Finding the strain along [001] under uniaxial stress that gives LaScO3 (Pnma) a chosen volume per atom

The strain along [001] under uniaxial stress is adjusted until the volume per atom of LaScO3 (Pnma) lies within 0.020 Å³ of 13.613 Å³. Each run uses PET-OMat-S as implemented in UPET 0.3.1. Each calculation must use one of the settings -1.5, 0, +1.5 and +3 %. Settings outside this list are not available.

The first run, at +3 %, gives 13.729 Å³. The last result was too high. The correction follows from the fact that stretching a crystal usually gives it more volume. The next run was made at +1.5 %. This gave 13.646 Å³. The result moved toward the target without reaching it. A run further along, at 0 %, gives 13.570 Å³. The target of 13.613 Å³ is not reached within the tolerance by any available setting. It lies between the results for 0 % and +1.5 %, which are neighbours in the range. The result for +1.5 % is nearer, at 13.646 Å³. A linear estimate puts the target at about +0.8 %.